The aim is a volume per atom of 22.0 Å³ for BaO (rock salt), within 0.1 Å³, by changing the biaxial strain in the (001) plane. Each setting was calculated with r2SCAN, using the unnamed code. Since the calculations can only be done at -2.4, -1.2, 0, +1.2 and +2.4 %, the question really comes down to which of these settings gets closest.

At 0 %, the starting point, the result is 21.3 Å³.

The current result is too low, and stretching a crystal usually gives it more volume. Putting those two together, the next setting to try was +2.4 %. It gave 22.0 Å³.

This is close enough to the target of 22.0 Å³, and the search ends after two runs.